Finding the biaxial strain in the (100) plane that gives ZrHfPb2O6 (P4mm) a target density

Goal: a density of 8.57 g/cm³ for ZrHfPb2O6 (P4mm), within 0.02 g/cm³, by varying the biaxial strain in the (100) plane. All runs use PET-OMat-S in UPET. Only the settings -1, 0, +1 and +2 % are available for runs.

The first run, at 0 %, gives 8.80 g/cm³.
So far the value is too high. Given that stretching a crystal usually lowers its density, +2 % is run next and produces 8.57 g/cm³.
The result lies within the tolerance of the target, and the search stops after two runs.